# Screening crystals that contain niobium for a target density

Which of 15 crystals that contain niobium has a density of 6.1 g/cm³, within 0.3 g/cm³? The density is calculated with r2SCAN in VASP, one candidate at a time.

The mean atomic mass of each candidate, known beforehand, is listed below.

| candidate | structure | mean atomic mass (u) |
|---|---|---|
| NbVSe4 | P2_1/c | 76.62 |
| Ta3Nb3CN2 | P3 | 95.73 |
| Ca2TiNbO6 | P4/mmm | 31.69 |
| NbAl10Mo | R-3 | 38.22 |
| HfTa2Nb2C5 | R-3m | 78.63 |
| NbSi2 | Cmcm | 49.69 |
| Ta3Nb | Fm-3m | 158.94 |
| NbAg3Te3S | R3m | 103.92 |
| Nb4CoP | P4/mcc | 76.92 |
| TiNb3Al2Cu6 | P-3m1 | 63.49 |
| Nb2O5 | Cm | 37.97 |
| Nb5Se4 | I4/m | 86.71 |
| Nb2Mo2Si5Ge3 | Amm2 | 61.34 |
| NbNF | Pmn2_1 | 41.97 |
| TaNb2Al7Ni2 | Cm | 56.09 |

In earlier results for crystals that contain niobium, mean atomic masses and densities mostly rise together: a higher mean atomic mass, a higher density. The selection follows this trend. Starting with HfTa2Nb2C5, the density comes out at 11.4 g/cm³. Too high, so next comes a crystal with a lower mean atomic mass: Ca2TiNbO6, at 31.69 u. It gives 4.3 g/cm³. Linear estimate: mean atomic mass ≈ 43.59 u. Closest remaining candidate: NbNF, at 41.97 u. Result: 5.5 g/cm³. A straight line through the last two results puts the target at a mean atomic mass of about 47.11 u. Nearest among the rest is NbSi2 (49.69 u), which gives 5.5 g/cm³. The result is below the target. We move to a higher mean atomic mass and take TaNb2Al7Ni2 (56.09 u), which gives 6.2 g/cm³. That is the crystal sought. Search complete after five runs.